Finding the strain along [0001] under uniaxial stress at which AlSn (WC type) reaches a target maximum zone-centre phonon frequency without LO shift

The question here is at which strain along [0001] under uniaxial stress the maximum zone-centre phonon frequency without LO shift of AlSn (WC type) reaches 231.0 cm⁻¹, within 0.5 cm⁻¹. Calculations with PBE in the unnamed plane-wave code are used to answer it. Only the settings -4.5, -3, -1.5 and 0 % were available for the runs.

First, 0 % is tried, giving 220.5 cm⁻¹. Because the opening run already used the outermost setting and came out too low, the search could move in one direction only. The next run used -3 %, with the result 227.4 cm⁻¹. A straight line through the last two runs reaches the target at about -4.6 %. The nearest available setting is -4.5 %, and it gives 230.7 cm⁻¹. Since this result is close enough to the target of 231.0 cm⁻¹, the search ends.

The complete set of runs, arranged in the order in which they were made, is given in the table that follows.

```
strain (%)  max. phonon at Γ, no LO shift (cm⁻¹)
0                                          220.5
-3                                         227.4
-4.5                                       230.7
```